Finding the right biaxial strain in the plane normal to [001] for a chosen shortest interatomic distance in InP (zinc blende)

The task is to find the biaxial strain in the plane normal to [001] at which InP (zinc blende) has a shortest interatomic distance of 2.540 Å, within 0.001 Å, using r2SCAN calculations in the unnamed plane-wave code. The calculations can only be run at a fixed set of settings: -2.22, -1.22, -0.79 and 0 %.

Starting at 0 %, the calculation gives 2.558 Å. It is well established that stretching a crystal usually moves its atoms apart. Given that the current value is too high, −1.22 % is the natural next choice, and it yields 2.548 Å.

Going by a straight line through the last two runs, the target should be near −2.20 %. The nearest setting, −2.22 %, produces 2.541 Å. Close enough: the search is complete.